### Choosing the strain along [001] under uniaxial stress that gives WMo5 (P4/mmm) a target volume per atom

We search for the strain along [001] under uniaxial stress that gives WMo5 (P4/mmm) a volume per atom of 15.17 Å³ within 0.01 Å³. The volume per atom is calculated with PBEsol in Quantum ESPRESSO. Only the settings -2.4, -1.6, -0.8 and 0 % are available for calculation.

Run 1 is at 0 % and gives 15.35 Å³. The search has so far given a value that is too high. We used the fact that stretching a crystal usually gives it more volume to choose the next setting. That setting is -1.6 %. The result is 15.24 Å³. Drawing a straight line through the last two runs gives about -2.62 %. At -2.4 %, the nearest available setting, the result is 15.17 Å³. This is within the tolerance. The search is complete.